Calculations with PBEsol, run in VASP, were set up to find the strain along [001] under uniaxial stress at which the effective hole mass of Ta2O5 (Pmmn) reached 2.04 mₑ, give or take 0.01 mₑ. Only a fixed set of settings was available for the simulations: -1.5, -0.75, 0 and +0.75 %.

At 0 %, the starting point, the result was 2.16 mₑ. The value was above the target, but one run gave no direction, so the next was made at −0.75 %, giving 2.09 mₑ.

Fitting a straight line to the last two runs gave an estimate of about −1.29 %. The closest available setting was −1.5 %, and it yielded 2.04 mₑ. The value was within the tolerance of the target, which ended the search after three runs.